Finding a match for a given band gap in crystals of space group R3m that contain oxygen

Which of these 8 crystals of space group R3m that contain oxygen has a band gap of 1.767 eV, within 0.080 eV? We calculate the band gap one candidate at a time, using PW91 in VASP 6.6.1. Before these calculations, the structures were relaxed with PBE.

Known mean atomic mass for all candidates:

| candidate | mean atomic mass (u) |
|---|---|
| Na2Nb2Te3O3 | 66.3 |
| SrSnO2 | 59.6 |
| ZnCdO2 | 52.4 |
| BaSnO2 | 72.0 |
| SrZrO3 | 45.4 |
| SnPbO2 | 89.5 |
| CaSnO2 | 47.7 |
| ScAlCdO4 | 35.5 |

Guide for the choice: among crystals of space group R3m that contain oxygen, a higher mean atomic mass has mostly come with a smaller band gap in earlier results.

ZnCdO2 is calculated first and gives 0.000 eV. The result is below target. We move to a lower mean atomic mass and pick ScAlCdO4 (35.5 u). Result: 2.115 eV. Too high. Next is a crystal with a higher mean atomic mass: SrZrO3, at 45.4 u. It gives 3.462 eV. SrZrO3 breaks the rule of thumb. Its result is further from the target, so the mean atomic mass alone is not enough. The search continues. Since the value is too high, we move to a higher mean atomic mass. The candidate is CaSnO2 (47.7 u), which gives 1.838 eV. The target was 1.767 eV. This crystal meets it, so the search stops.